Searching among crystals of space group P6_3/mmc that contain tellurium for a given volume per atom

Among 10 crystals of space group P6_3/mmc that contain tellurium, the search is for a crystal with a volume per atom of 37.38 Å³, within 0.60 Å³, and the candidates are taken one by one and calculated with PBE using VASP. Each candidate's mean atomic mass is available beforehand and is given in the following table.

\begin{tabular}{lr}
\hline
candidate & mean atomic mass (u) \\
\hline
TiTe2 & 101.0 \\
PbTe & 167.4 \\
BiTe3 & 147.9 \\
InTe3 & 124.4 \\
Te3Se & 115.4 \\
ScTe & 86.3 \\
Cd2TeO & 92.1 \\
HgTe & 164.1 \\
Co2Te & 81.8 \\
PbTe3 & 147.5 \\
\hline
\end{tabular}

For crystals of space group P6_3/mmc that contain tellurium, earlier results indicate that a higher mean atomic mass mostly comes with a larger volume per atom. This relation is used to direct the search. The search opens with Cd2TeO, for which the volume per atom comes to 21.90 Å³. With the value too low, the next choice is BiTe3, which has a higher mean atomic mass of 147.9 u and gives 33.74 Å³. From a straight line through the last two results, the target should correspond to a mean atomic mass of roughly 165.1 u, and the nearest remaining candidate, HgTe with 164.1 u, gives 37.59 Å³. The search therefore ends with this crystal, which matches the target of 37.38 Å³ after three runs.